The question was which of 9 crystals of space group Pm has a band gap of 2.60 eV, within 0.10 eV. We calculated the band gap for one candidate at a time with HSE03 in VASP 6.6.1. All calculations started from structures that had been relaxed with PBEsol.

The mean atomic mass was already known for every candidate and is listed below.

| candidate | mean atomic mass (u) |
|---|---|
| CsK3Pb2O6 | 63.4 |
| Cs3KPb2O6 | 79.0 |
| MgSc2Ga2CdO8 | 35.3 |
| MgCd2HgSe2S2 | 84.0 |
| MgSc2Al2CdO8 | 29.2 |
| Zr2HfTiO8 | 44.7 |
| MgZnBi4O12 | 62.1 |
| Y2Sc6AlInN10 | 36.5 |
| HfSi4GeN8 | 34.0 |

The choice followed earlier results for crystals of space group Pm, in which a higher mean atomic mass was mostly accompanied by a smaller band gap.

1. First calculated was MgSc2Al2CdO8, with a band gap of 4.33 eV.
2. Too high. The next candidate, Zr2HfTiO8, had a higher mean atomic mass of 44.7 u and came out at 4.71 eV.
3. The result for Zr2HfTiO8 moved away from the target, against the rule of thumb, so the mean atomic mass was not all that counted. The search went on. Since the result was too high, we chose Cs3KPb2O6, with a higher mean atomic mass (79.0 u). Its result was 2.62 eV.

This was the crystal we were looking for, so the search ended after three runs.